The aim was to find which of 11 crystals of space group P3m1 had a maximum zone-centre phonon frequency without LO shift of 167.3 cm⁻¹, within 20.0 cm⁻¹. The maximum zone-centre phonon frequency without LO shift was calculated with MACE-MPA-0 in MACE 0.3.16 for one candidate at a time.

Earlier calculations had already provided the mean nearest-neighbour distance for each candidate, as shown below.

<table>
<tr><th>candidate</th><th>mean nearest-neighbour distance (Å)</th></tr>
<tr><td>TiAlRh</td><td>2.605</td></tr>
<tr><td>Hf3Ta3C4</td><td>2.202</td></tr>
<tr><td>MnSnPN</td><td>2.065</td></tr>
<tr><td>ZrTaNb4N6</td><td>2.235</td></tr>
<tr><td>Zn3HgSeS3</td><td>2.405</td></tr>
<tr><td>MgZnHgO3</td><td>2.035</td></tr>
<tr><td>CdCu2O3</td><td>2.023</td></tr>
<tr><td>Ge7Sn2Pb3</td><td>2.629</td></tr>
<tr><td>ZrHfTaO6</td><td>2.172</td></tr>
<tr><td>Hg2TeSe</td><td>2.763</td></tr>
<tr><td>Ti3Mo3CN5</td><td>2.121</td></tr>
</table>

The choice of candidates was guided by earlier results for crystals of space group P3m1, in which the maximum zone-centre phonon frequency without LO shift was mostly lower where the mean nearest-neighbour distance was larger. Starting with ZrHfTaO6, the calculation gave 548.6 cm⁻¹. To lower the result, a candidate with a larger mean nearest-neighbour distance was selected, namely Ge7Sn2Pb3 (2.629 Å). It gave 237.0 cm⁻¹. A linear estimate based on the last two results gave a mean nearest-neighbour distance of about 2.731 Å. The candidate Hg2TeSe, with 2.763 Å, was closest and resulted in 137.4 cm⁻¹. The search ended without a match. The results so far, together with the rule that guided the search, placed the mean nearest-neighbour distance of the wanted crystal between 2.629 Å and 2.763 Å, but none of the untried candidates had a mean nearest-neighbour distance in that range. The closest result was that of Hg2TeSe, at 137.4 cm⁻¹.